Calculations with WC in SIESTA 5.4.2 are used to find the strain along [100] under uniaxial stress that brings the volume per atom of Si5Sn2C (Cmm2) to 20.326 Å³, within 0.009 Å³. Calculations are available only at the following settings: -3, -2, -1 and 0 %.

The search begins at 0 %, with a result of 20.520 Å³. Because stretching a crystal usually gives it more volume and the value so far is too high, -1 % is the setting to try next. It gives 20.444 Å³. A linear estimate from the last two runs points to about -2.6 %. The closest setting available is -3 %, which gives 20.324 Å³. With this value inside the tolerance, the search is complete after three runs.